### Screening of crystals that contain tantalum for a given formation energy

The aim was to find which of 12 crystals that contain tantalum has a formation energy of −0.359 eV/atom, within 0.040 eV/atom. Candidates were calculated one after another using PET-MAD-S 1.6 in UPET. The volume per atom of each candidate is known from earlier calculations and is listed below.

```
candidate     structure  volume per atom (Å³)
TaIrSi             Pnma                14.591
Ta3Mo2C5           Immm                10.804
TaMo2N3           P-3m1                10.278
TaNbW2As8            Cm                17.714
TaMoCN             P3m1                10.904
TaW                Imma                16.879
Ta6PtRh          P4/mmm                17.139
TaNbN2             Pmm2                10.840
Hf6Ta2Si2GeC         C2                17.016
TiTaAlRu           P4mm                15.652
TaNb6N7            R-3m                10.827
Ta2MoSi6           C222                13.874
```

The search is guided by a trend seen in earlier results for crystals that contain tantalum. In these, a larger volume per atom is mostly accompanied by a higher formation energy. The first candidate was TaW, with a formation energy of −0.084 eV/atom. The value was too high. The next candidate, Ta2MoSi6, has a smaller volume per atom of 13.874 Å³, and it gave −0.429 eV/atom. Drawing a straight line through the last two results gives a volume per atom of about 14.484 Å³ for the target. We chose TaIrSi, at 14.591 Å³, and obtained −0.876 eV/atom. TaIrSi did not follow the rule of thumb, since its result lay further from the target. The volume per atom is thus only a partial guide. Since the value was below the target, we chose a crystal with a larger volume per atom. The choice was TiTaAlRu, at 15.652 Å³, which gave −0.372 eV/atom. It is therefore the crystal that was looked for. The search required four runs.